The lattice parameter c of MoC (P6_3/mmc) as a function of pressure: locating a target value

The aim here is to find the pressure at which the lattice parameter c of MoC (P6_3/mmc) comes to 11.2780 Å, within 0.0040 Å. Each step is a PBEsol calculation run in the unnamed plane-wave code. Calculations are available only at 0, 4, 8 and 12 GPa, so the answer has to be one of these settings.

The first run, at 0 GPa, gives 11.3073 Å. 8 GPa is the next choice: the value is too high, and pressure usually shortens the lattice parameters. It yields 11.2477 Å. From a straight line through the two latest points, the target should lie at roughly 3.9 GPa. A run at 4 GPa, the nearest setting to this, yields 11.2768 Å. This is within the tolerance, so the search ends here.